The task is to locate the biaxial strain in the (001) plane at which TiSi (rock salt) reaches a maximum zone-centre phonon frequency without LO shift of 400.8 cm⁻¹, with a tolerance of 1.0 cm⁻¹. Calculations were done with PBE in Quantum ESPRESSO. Only the following settings can be checked: -1.5, -1, -0.5 and 0 %.

A first calculation at 0 % returns 392.9 cm⁻¹. The first run used the setting at one end of the range, and its value came out too low. Only settings on one side remain, so -1 % is next. It gives 410.4 cm⁻¹.

Drawing a straight line through the last two results puts the target near -0.45 %. At -0.5 %, the nearest setting available, the result is 401.4 cm⁻¹. That is within tolerance of the target, so the search stops here.